The aim here is to find the share of Si replaced by Ge at which Mg2Si (antifluorite) has a Debye temperature of 479.2 K, give or take 6.0 K, using calculations with PBE in VASP 6.6.1. The choice is limited, as the calculations can be carried out only at 0, 25, 50, 75 and 100 %.

The first run, at 25 %, gives 515.0 K. So far the value is too high, and with a single run there is no telling which direction helps. At 0 %, the second run gives 568.1 K. If the last two results are joined by a straight line, the target lies at about 42 %. The nearest setting available, 50 %, gives 482.2 K. This falls within the tolerance of the target, and the search ends after three runs.